Using PET-OMat-S as run in UPET 0.3.1, calculations are performed for AlP (zinc blende) at several values of the biaxial strain in the (111) plane until its density lies within 0.005 g/cm³ of 2.302 g/cm³. For this question, the available settings are 0, +1, +2 and +3 %. Runs at any setting in between cannot be made.

As a starting point, a run at +3 % yields 2.203 g/cm³. So far the value is too low. Since stretching a crystal usually lowers its density, the next setting should lie on the side that corrects this, and +2 % was chosen. It gave 2.236 g/cm³. A linear estimate from the last two points puts the target at roughly 0.0 %. The next run is therefore made at 0 %, the nearest available setting, and gives 2.304 g/cm³. The value now agrees with the target of 2.302 g/cm³ within the tolerance, and the search is complete after three runs.